## Finding a crystal of the desired band gap among crystals of two elements

The question was which of 10 crystals of two elements had a band gap of 1.50 eV, within 0.20 eV. The band gap was calculated with r2SCAN+D3(BJ) in GPAW 26.7.0, one candidate at a time. Relaxation of the crystal structures had been carried out earlier, with PBE. Already known for all candidates was the mean atomic mass, as shown in the following table.

| candidate | structure | mean atomic mass (u) |
|---|---|---|
| Ga2O3 | R-3c | 37.49 |
| Al2O3 | R-3c | 20.39 |
| GeO2 | R32 | 34.88 |
| InP | wurtzite | 72.90 |
| LaGa2 | P6/mmm | 92.79 |
| Be2B | antifluorite | 9.61 |
| AlN | zinc blende | 20.49 |
| In2O3 | R-3c | 55.53 |
| GeO2 | Pbcn | 34.88 |
| ZnAu | CsCl type | 131.18 |

Among crystals of two elements, a higher mean atomic mass had mostly gone with a smaller band gap in earlier results. The choice of candidates followed this trend.

The search began with AlN, which gave 3.96 eV. The result exceeded the target, and a candidate with a higher mean atomic mass was chosen, InP at 72.90 u. This gave 0.92 eV. A straight line through the last two results put the target at a mean atomic mass of about 62.90 u. Of the candidates left, In2O3 came nearest, at 55.53 u, and it gave 1.53 eV. With this, the crystal in question had been found, and the search concluded.